Exercise: searching crystals of space group P4mm for a wanted elastic constant C12

The task is to find, among 14 crystals of space group P4mm, a crystal whose elastic constant C12 is 53.9 GPa. A deviation of 10.0 GPa is allowed. The calculations use SevenNet-0 in SevenNet, one crystal after another. We already know the volume per atom of every candidate from earlier calculations. The values are as follows.

| candidate | volume per atom (Å³) |
|---|---|
| Co2Ni3Cu3 | 11.155 |
| HfTi3CN3 | 10.382 |
| AlGaCoRu | 12.838 |
| CaTiS3 | 23.830 |
| TiCr2MoC2 | 10.795 |
| ZrHfNi6B | 12.461 |
| Mn3Ni2Pt3 | 13.517 |
| EuZrS2F2 | 16.091 |
| ZrAlCuAg | 16.696 |
| Sr2ZrSnO6 | 14.409 |
| Li2Fe2AsP | 14.481 |
| TiNbAl5Cu2Rh5 | 13.979 |
| MnAl4CoNi4 | 11.942 |
| MnAlInCu | 15.150 |

Among crystals of space group P4mm, a larger volume per atom mostly goes with a lower elastic constant C12. This is known from earlier results, and it guides our choice.

1. Start with Sr2ZrSnO6. Its elastic constant C12 is 76.1 GPa.
2. This is too high. So we pick a crystal with a larger volume per atom: MnAlInCu, with 15.150 Å³. It gives 72.5 GPa.
3. Too high. We move to a larger volume per atom and choose EuZrS2F2 (16.091 Å³). This gives 60.6 GPa.

This matches the target of 53.9 GPa, so this crystal is the answer.